Question: which of 9 crystals that contain gallium has a formation energy of −0.332 eV/atom, within 0.070 eV/atom? The formation energy is calculated for one candidate at a time with PBEsol in Quantum ESPRESSO 7.5.

Known volume per atom per candidate, taken from previous calculations:

| candidate | structure | volume per atom (Å³) |
|---|---|---|
| AlGa3O6 | Pm | 10.048 |
| AlGaS3 | R-3 | 17.510 |
| Ga5As2P3 | R3m | 21.094 |
| MgScGa3CdO8 | R3m | 11.334 |
| Al2GaB3N6 | P31m | 8.323 |
| HfGaAu2 | Heusler | 17.492 |
| GaInBi2O6 | P-6m2 | 14.345 |
| Al2Ga3InP6 | Cm | 21.010 |
| AlGa2InP3N | Cm | 18.687 |

For crystals that contain gallium, volume per atom and formation energy have mostly risen together in earlier results: a larger volume per atom, a higher formation energy. Candidates are picked accordingly. For HfGaAu2, calculated first, the result is −0.436 eV/atom. A larger volume per atom should raise the result. Candidate AlGa2InP3N (18.687 Å³) gives −0.313 eV/atom. The target was −0.332 eV/atom, and this crystal meets it. Search stopped after two runs.